Aim: find the strain along [100] under uniaxial stress at which BaTiO3 (Amm2) has a minimum direct gap of 2.56 eV, within 0.02 eV. The runs use LDA in ABINIT 10.8.3. The geometries used here come from an earlier relaxation with PBE. We can run at 0, +1.5, +3 and +4.5 % and at no other settings.

Starting at 0 %, the result is 2.74 eV.

As the opening run used the end-most setting and the result was too high, the search can only go one way from here. +3 % gave 2.49 eV.

By a linear estimate the target sits at about +2.2 %, so the next run is at the nearest available setting, +1.5 %. Result: 2.61 eV.

Closing this one unmatched. +1.5 % is the closest result (2.61 eV), but like its neighbour it sits outside the tolerance. Since 2.56 eV lies between the results for +1.5 % and +3 %, a straight-line estimate puts it at about +2.1 %.